The aim here is to find the pressure at which V2ZnO6 (C2/m) has a change in volume per atom of -5.3 %, within 0.2 %, using r2SCAN calculations in VASP. Runs are possible at 2, 4, 6 and 8 GPa and at no other setting.

At 2 GPa, the initial run yields -2.3 %. The first run used a setting at the end of the available range, and its result was too high. Only settings on one side therefore remain, and the next to try is 6 GPa, which gives -5.3 %. The result is close enough to -5.3 %, and the search stops here after two runs.